## Which of the crystals with the half-Heusler structure that contain ruthenium came closest to the wanted lattice parameter a

In this example we had 13 crystals with the half-Heusler structure that contain ruthenium and wanted to find one with a lattice parameter a of 5.721 Å, within 0.030 Å. We calculated the lattice parameter a with r2SCAN in VASP, one candidate at a time. Before starting, we collected the known mean atomic mass of each candidate in a table.

```
candidate  mean atomic mass (u)
NiRuSi                       63
TaRuP                       104
NbRuP                        75
NbRuBi                      134
AlCoRu                       62
VRuSi                        60
RuWSi                       104
TaRuAs                      119
RuMoSi                       75
AlCuRu                       64
TaRuBi                      164
NbRuSi                       74
TaRuSb                      135
```

We used a trend seen in earlier results for crystals with the half-Heusler structure that contain ruthenium: those with a higher mean atomic mass mostly had a larger lattice parameter a. This guided which candidate we picked.

1. Our first calculation was for NbRuBi, which gave 6.277 Å.
2. The result was above the target. We therefore picked VRuSi, with a lower mean atomic mass of 60 u, and got 5.691 Å.

With 5.691 Å, VRuSi reached the target, so we stopped after two runs.